The aim is to find the pressure at which the lattice parameter c of Cs2Ge2Br3Cl3 (Cm) reaches 10.5476 Å, within 0.0200 Å. Calculations with PBEsol in VASP answer this. The search is restricted to 0, 0.5, 1 and 2 GPa, since runs are possible at these settings alone.

The first run, at 1 GPa, gives 10.6882 Å. It is known that pressure usually shortens the lattice parameters. With the current value too high, this fixes the side on which the next setting lies. The run at 2 GPa gave 10.5371 Å. The target was 10.5476 Å, and this result lies within the tolerance. The search therefore ends. Between the runs, the value 10.5476 Å is crossed at about 1.931 GPa, according to interpolation.